We require the pressure that brings the band gap of CdS (zinc blende) to 1.66 eV (tolerance 0.02 eV). Runs were made with the unnamed plane-wave code at the PBE level. For this study, calculations are possible at -2, -1, 0, 3, 15, 30, 50, 75 and 100 GPa and at no other setting.

The initial run was made at 0 GPa and gave 1.04 eV. The value is below the target. With only one point the direction is unknown, so we tried −2 GPa, which gives 0.95 eV. A straight line through the last two runs reaches the target at about 13.8 GPa. The nearest available setting is 15 GPa, which gives 1.42 eV. Drawing a straight line through the two most recent results puts the target near 23.7 GPa. At 30 GPa, the closest available setting, the result is 1.59 eV. The step helped but did not go far enough. The next run, at 50 GPa, gives 1.71 eV. The search ends without a match. Settings 30 GPa and 50 GPa are adjacent and bracket the target of 1.66 eV, yet both fall outside tolerance. 50 GPa comes closest with 1.71 eV, and linear interpolation places the target at roughly 41.7 GPa.